The biaxial strain in the (100) plane at which the volume per atom of VW3Si6Ge2 (Cm) reaches 13.385 Å³, within 0.040 Å³, is determined from calculations with PBEsol in VASP 6.6.1. Runs can be carried out at -2, -1, 0, +1 and +2 % and at no other settings.

The first calculation, at 0 %, gives 13.580 Å³. Because stretching a crystal usually gives it more volume, and the current value is too high, the search was moved to -1 %. There, 13.366 Å³ was obtained. With 13.366 Å³ at -1 %, the target is met. In total, two runs were required. By interpolating between the calculated points, a setting of about -0.91 % is estimated for a value of exactly 13.385 Å³.